The aim was a density of 5.06 g/cm³ for KLaTi2O6 (Amm2), within 0.01 g/cm³, by adjusting the strain along [001] under uniaxial stress. All runs were PBE calculations in GPAW. We can run at -2, -1, 0, +1 and +2 %, but not at anything in between or beyond those.

The first run, at +2 %, gave 4.92 g/cm³.

Because stretching a crystal usually lowers its density, a value that is too low tells you which side of the range to search. I therefore went to +1 % and got 4.95 g/cm³.

A straight line through the last two runs reaches the target at about -2.7 %. The nearest available setting is -2 %, which gave 5.06 g/cm³.

That falls within the tolerance, so no further runs were needed.